At which pressure does the density of CaO (rock salt) reach 3.749 g/cm³, within 0.020 g/cm³? Calculations with PBEsol in Quantum ESPRESSO 7.5 answer this. Runs are possible only at 0, 4, 8, 12 and 16 GPa.

The search begins with a run at 16 GPa, which gives 3.831 g/cm³. So far the result is too high. Since pressure raises the density, the next run uses 8 GPa. The result is 3.650 g/cm³.

By a linear estimate, the target lies at about 12.4 GPa. The next run is at 12 GPa, the nearest available setting. It yields 3.744 g/cm³. This is within the tolerance of the target, 3.749 g/cm³. The search ends here, after three runs.